Finding the biaxial strain in the (11-20) plane that gives Sb (R-3m) the wanted volume per atom

At which biaxial strain in the (11-20) plane does the volume per atom of Sb (R-3m) reach 30.23 Å³, within 0.05 Å³? We answer this with PBEsol calculations in GPAW. Only 0, +0.75, +1.5 and +2.25 % are available as settings for the runs.

Starting at 0 %, we obtain 29.62 Å³. So far the result is too low. We know that stretching a crystal usually gives it more volume, so the next run uses +1.5 % and gives 30.22 Å³. With this result inside the tolerance, the search is complete.